Determination of the biaxial strain in the (100) plane at which Hf2CN (P4/mmm) attains a target volume per atom

The aim was to find the biaxial strain in the (100) plane for which the volume per atom of Hf2CN (P4/mmm) equals 12.46 Å³ to within 0.03 Å³. To this end, PBE calculations were run with VASP. Calculations can be performed only at the following settings: 0, +1, +2 and +3 %.

Initially, 0 % was used, and 12.10 Å³ was obtained. A value that is too low has been obtained up to this point. Since stretching a crystal usually gives it more volume, the setting +2 % is selected next, and the result is 12.46 Å³. The target of 12.46 Å³ is thus met within the tolerance, and the search is ended after two runs.